Here we search for the share of Se replaced by S that brings the lattice parameter b of GeSnSe4 (P2/m) to 3.6111 Å, to within 0.0090 Å. Each trial is a calculation with PBE+D3(BJ) in GPAW 26.7.0. Only 0, 25, 50, 75 and 100 % are available as settings for the runs, and any answer must be chosen from among them.

The first run is made at 50 % and gives a value of 3.6326 Å. So far the result is too high. With only one point we do not know which way the setting should move, so a second run at 25 % follows, giving 3.6757 Å.

The direction of the last step was wrong, so we switch to the other side with a run at 75 %. This yields 3.5855 Å. The target 3.6111 Å lies between the results for 50 % and 75 %, which are neighbouring settings, yet neither result falls within the tolerance. The closer of the two is 50 %, with 3.6326 Å. A straight line between the two results would reach the target at about 61 %.